This section describes how I searched 13 crystals that contain iridium for a density of states near the Fermi level of 0.37 states/eV per atom (within 0.06 states/eV per atom), computing the density of states near the Fermi level for each candidate in turn with WC in FLEUR. All calculations used structures that had previously been relaxed with r2SCAN. The mean atomic mass of each candidate is already known and is listed in the following table.

| candidate | structure | mean atomic mass (u) |
|---|---|---|
| TiPtIr2Si4 | Pm | 92 |
| IrO2 | rutile | 75 |
| Pt6RhIr | P-6m2 | 183 |
| Ti3Ir | Pm-3n | 84 |
| AgIr | Cmmm | 150 |
| MnIr | Cmmm | 124 |
| IrMo | WC type | 144 |
| RhIr | Pmmm | 148 |
| IrO2 | I4_1/amd | 75 |
| TiAl5Ir | P4/mmm | 54 |
| PtIrSiGe | Pm | 122 |
| IrMo | CsCl type | 144 |
| Al6CuIr | P-6m2 | 52 |

Among crystals that contain iridium, a higher mean atomic mass has mostly gone with a higher density of states near the Fermi level in earlier results, and I chose candidates accordingly. The density of states near the Fermi level of Ti3Ir, the first candidate, is 1.39 states/eV per atom. To bring the result down, I turned to Al6CuIr, which has a lower mean atomic mass of 52 u. Its result is 0.33 states/eV per atom. This crystal is therefore the one I was looking for.